We sought the pressure at which the minimum direct gap of Si (Cmcm) reaches 0.27 eV, within 0.01 eV, using PBEsol calculations in the unnamed plane-wave code. Only the settings -2, -1, 0, 0.3, 0.7, 1.5, 3, 5, 7.5 and 10 GPa are accessible in the present set of runs.

At 0 GPa, the initial calculation yields 0.49 eV. The value exceeds the target, and with a single run the direction is unknown. At 3 GPa, a second calculation gives 0.42 eV. Linear estimation from the last two results places the target near 9.43 GPa, so we ran 10 GPa, which yields 0.27 eV. Since this result is within the tolerance, no further runs were needed. In total, the search took three runs.